To find a density of 8.6 g/cm³ within 0.2 g/cm³ among 8 crystals with the antifluorite structure that contain tellurium, candidates are calculated one at a time with PBE in VASP.

For all candidates, the mean atomic mass is known beforehand and listed below.

| candidate | mean atomic mass (u) |
|---|---|
| Pt2Te | 172.59 |
| Y2Te | 101.80 |
| Cd2Te | 117.47 |
| B2Te | 49.74 |
| P2Te | 63.18 |
| Al2Te | 60.52 |
| Be2Te | 48.54 |
| Pb2Te | 180.67 |

The choice uses the trend found earlier for crystals with the antifluorite structure that contain tellurium: a higher mean atomic mass mostly comes with a higher density.

We start with Y2Te, whose density comes out as 5.5 g/cm³. Since the result is too low, we turn to a higher mean atomic mass and take Pt2Te (172.59 u). It gives 13.8 g/cm³. Linearly, the last two results point to a mean atomic mass of about 128.24 u. Among the remaining candidates, Cd2Te (117.47 u) is closest. It gives 6.1 g/cm³. Based on the results so far and the search rule, the wanted crystal should have a mean atomic mass between 117.47 u and 172.59 u, but none of the untried candidates falls in this range. The closest result was that of Cd2Te, 6.1 g/cm³.